## Finding a crystal with a target formation energy among crystals that contain platinum

We search 11 crystals that contain platinum for a formation energy of -1.940 eV/atom, allowing 0.090 eV/atom. The formation energy of each candidate is computed separately with PBE+U in VASP 6.6.1. Known values of the volume per atom, from earlier calculations, are as follows:

| candidate | structure | volume per atom (Å³) |
|---|---|---|
| Gd2MgPtO6 | P2_1/c | 12.11 |
| Eu2GaPt9 | Cmmm | 18.88 |
| GdPt2Rh2 | Fddd | 19.29 |
| Eu2In16Pd2Pt5 | Cmmm | 22.96 |
| Gd3Fe2Pt5Sb4 | C2/m | 20.30 |
| CrAgPtF6 | P31c | 14.01 |
| La2MnPtO6 | P2_1/c | 13.29 |
| FePtBO4 | Pnma | 13.45 |
| Dy2CoPtO6 | P2_1/c | 11.78 |
| Gd3Ga5Pt2Ge4 | Immm | 19.47 |
| EuPt2SeS2 | P4_12_12 | 27.07 |

Among crystals that contain platinum, a larger volume per atom has mostly gone with a higher formation energy in earlier results, and the search uses this as a guide. The first result, for La2MnPtO6, is -2.720 eV/atom. The result falls short of the target. We move to a larger volume per atom and take Eu2GaPt9 (18.88 Å³), which yields -0.624 eV/atom. Linear estimate from the last two results: a volume per atom of about 15.37 Å³. The nearest remaining candidate, CrAgPtF6 at 14.01 Å³, gives -1.885 eV/atom. The result is close enough to -1.940 eV/atom, and this crystal completes the search.